The search concerns Ta3Mo (P4/mmm): which biaxial strain in the (001) plane gives a maximum zone-centre phonon frequency without LO shift of 211.1 cm⁻¹, within 0.5 cm⁻¹? It is carried out with LDA in SIESTA 5.4.2. Runs can be performed at the following settings only: -2.25, -1.5, -0.75 and 0 %.

The search begins at 0 %, which gives 208.4 cm⁻¹. The result from the first run, made at one end of the settings, is too low. The search is thus confined to one side, and -0.75 % follows. The value obtained is 209.9 cm⁻¹. A straight line through the two latest results meets the target at about -1.35 %. The setting -1.5 % is taken as nearest and gives 211.2 cm⁻¹. This result lies within the tolerance, so no further runs are needed. Total: three runs.